Target: a minimum direct gap of 1.50 eV for AlInP2 (P-4m2), within 0.02 eV. Variable: biaxial strain in the (100) plane. Method: PBE in GPAW. Before these calculations, the structures were relaxed with PBEsol. The set of possible settings is fixed. It consists of 0, +0.8, +1.6 and +2.4 %.

Start at 0 %. Result: 1.76 eV. The first run used a setting at one end of the range. Its result was too high. Only settings on one side remain. The next run uses +0.8 % and gives 1.63 eV. From the last two runs, a straight line puts the target at about +1.60 %. At +1.6 % the value is 1.49 eV. The target was 1.50 eV. This result is within the tolerance, so the search ends.